### Nb2C (CdI2 type): adjusting biaxial strain in the (0001) plane to reach a set volume per atom

This search aimed to find the biaxial strain in the (0001) plane that brings the volume per atom of Nb2C (CdI2 type) to 14.349 Å³, within 0.020 Å³. All runs used MACE-MPA-0 in MACE. Only the settings 0, +0.8, +1.6 and +2.4 % were available for the runs.

The search began at 0 %. The result was 14.062 Å³. Because stretching a crystal usually gives it more volume and the last result was too low, the next setting followed directly: +0.8 %. Its run gave 14.197 Å³. A straight line through the last two runs reached the target at about +1.70 %. The nearest available setting was +1.6 %, which gave 14.338 Å³. The run at +1.6 % gave 14.338 Å³, which met the target of 14.349 Å³. The search took three runs.